A search among crystals that contain carbon for a prescribed shear modulus

The aim is to identify, from 12 crystals that contain carbon, a crystal whose shear modulus equals 177.93 GPa with a tolerance of 6.00 GPa. Candidates are calculated one after another with PET-MAD-S 1.6 in UPET. Earlier calculations provide the formation energy for every candidate, as summarised in the following table.

| candidate | formation energy (eV/atom) |
|---|---|
| Hf6C5 (C2/m) | -1.0806 |
| Hf4C3N (Pm-3m) | -1.3792 |
| HfWSiC (R3m) | -0.3847 |
| Si5CN8 (I-4) | -0.7964 |
| ScAl3C3 (P6_3/mmc) | -0.5318 |
| TiAlCN (R3m) | -1.0263 |
| MoSi3C4 (P3m1) | -0.0525 |
| NaIn2TlC2 (P-6m2) | 0.7585 |
| SrTaNb2C6 (Cm) | -0.0465 |
| TaRuCN (P4/mmm) | -0.1697 |
| Ti4TaC2N3 (R3m) | -1.5181 |
| SrLi4TeC (R3m) | -0.3043 |

For crystals that contain carbon, earlier data suggest that the shear modulus is mostly lower where the formation energy is higher, which is used to direct the search.

The initial calculation, for MoSi3C4, returns a shear modulus of 125.33 GPa. Since the result lies below the target, the next candidate should have a lower formation energy. The choice is ScAl3C3 (-0.5318 eV/atom), giving 133.63 GPa. With the value too low, a lower formation energy is sought, and TiAlCN (-1.0263 eV/atom) is selected. It returns 199.05 GPa. Joining the two most recent results with a straight line indicates a formation energy of roughly -0.8667 eV/atom. Si5CN8, at -0.7964 eV/atom, is the closest remaining choice and returns 175.32 GPa. This crystal therefore meets the criterion of 177.93 GPa, and the search concludes after four runs.